Selecting a crystal by band gap from a set of crystals of three elements

Consider 13 crystals of three elements. Using PBE+D3 in GPAW 26.7.0, we calculate the band gap candidate by candidate until one reaches 4.354 eV within 0.100 eV. Before these calculations, the structures were relaxed with PBE, a different method. We begin with the mean atomic mass, already known for each candidate and collected in the table.

```json
[
  {"candidate": "CuAgAu2", "structure": "P4/mmm", "mean atomic mass (u)": 141.3},
  {"candidate": "CsPbCl3", "structure": "Amm2", "mean atomic mass (u)": 89.3},
  {"candidate": "InP3O9", "structure": "Cc", "mean atomic mass (u)": 27.1},
  {"candidate": "Li3SbTe4", "structure": "I-42m", "mean atomic mass (u)": 81.6},
  {"candidate": "Al3BAs4", "structure": "Pm", "mean atomic mass (u)": 48.9},
  {"candidate": "AlInP2", "structure": "F-43m", "mean atomic mass (u)": 50.9},
  {"candidate": "GePb3C2", "structure": "P2_1", "mean atomic mass (u)": 119.7},
  {"candidate": "LiAsSe2", "structure": "Cc", "mean atomic mass (u)": 60.0},
  {"candidate": "Al3GaSb4", "structure": "P-43m", "mean atomic mass (u)": 79.7},
  {"candidate": "Rb2SnCl6", "structure": "Fm-3m", "mean atomic mass (u)": 55.8},
  {"candidate": "CsKTe3", "structure": "Cmc2_1", "mean atomic mass (u)": 111.0},
  {"candidate": "Bi2SO2", "structure": "I4/mmm", "mean atomic mass (u)": 96.4},
  {"candidate": "AlInP2", "structure": "P-4m2", "mean atomic mass (u)": 50.9}
]
```

Earlier results for crystals of three elements show that mean atomic mass and band gap mostly move in opposite directions, so that a higher mean atomic mass tends to go with a smaller value of band gap. We use this to guide the choice among the candidates. We start with CsPbCl3, for which the calculation gives 2.333 eV. The value lies below the target, so the next candidate should have a lower mean atomic mass. We take InP3O9, with 27.1 u, and obtain 4.415 eV. This is the crystal we were looking for, and it took two runs to find it.